Setting the biaxial strain in the (001) plane to match a wanted density for InCuTe2 (I-42d)

At what biaxial strain in the (001) plane does InCuTe2 (I-42d) reach a density of 5.95 g/cm³, to within 0.01 g/cm³? To find out, we run HSE06 calculations in VASP 6.6.1 at several settings. The set of settings that can be run is fixed to -2, -1, 0, +1 and +2 %.

We start at 0 % and get 5.89 g/cm³. We know that stretching a crystal usually lowers its density. With the current value too low, the workflow steps to -1 % and obtains 5.95 g/cm³. The result falls within the tolerance, which completes the search.